Matching a required longitudinal speed of sound within a set of crystals that contain bismuth

For 14 crystals that contain bismuth, the longitudinal speed of sound is calculated with PET-OMat-S in UPET, candidate by candidate, until one reaches 6.8 km/s within 0.1 km/s.

Earlier calculations give the mean nearest-neighbour distance of each candidate, listed below.

| candidate | mean nearest-neighbour distance (Å) |
|---|---|
| TaSi2BiO8 (I-4m2) | 1.749 |
| IrBi3 (Im-3) | 2.752 |
| AlGaBi2 (P3m1) | 2.796 |
| RuBiO3 (R3c) | 2.123 |
| LaAl2BiO6 (P4/mmm) | 2.054 |
| Cu2BiSb (P-6m2) | 2.658 |
| LiTl2Bi3Se6 (C2/m) | 2.979 |
| In2Ni3Bi2 (C2/m) | 2.638 |
| LaGdPt2Bi2 (P-4m2) | 2.965 |
| InNi3AuBi (P3m1) | 2.663 |
| NbGaBi (Cc) | 2.827 |
| In3Bi2P (P3m1) | 2.770 |
| Ga2InBi2P (I-4m2) | 2.665 |
| InNi3Bi (P-6m2) | 2.547 |

In crystals that contain bismuth, the longitudinal speed of sound is mostly lower when the mean nearest-neighbour distance is larger, as earlier results show. The search uses this trend to pick candidates.

The first run, for InNi3AuBi, yields a longitudinal speed of sound of 3.5 km/s. Too low. The next candidate, LaAl2BiO6, has a smaller mean nearest-neighbour distance of 2.054 Å and gives 6.8 km/s. The value meets the target 6.8 km/s within the tolerance, so this crystal is the result of the search.